In this exercise, the share of As replaced by P is varied until the Young's modulus of AlAs (zinc blende) equals 99 GPa within 1 GPa. The values are calculated with PET-OMAD-S using UPET 0.3.1. Only the settings 0, 25, 50, 75 and 100 % may be used for runs. Intermediate values are not accessible.

The calculation at 100 %, our starting point, gives 110 GPa.

The first run was made at the extreme setting, and the value obtained is too high. Only settings on one side remain, so 50 % is taken next. It gives 99 GPa. The result is within the tolerance, so the target of 99 GPa is met and no further runs are needed.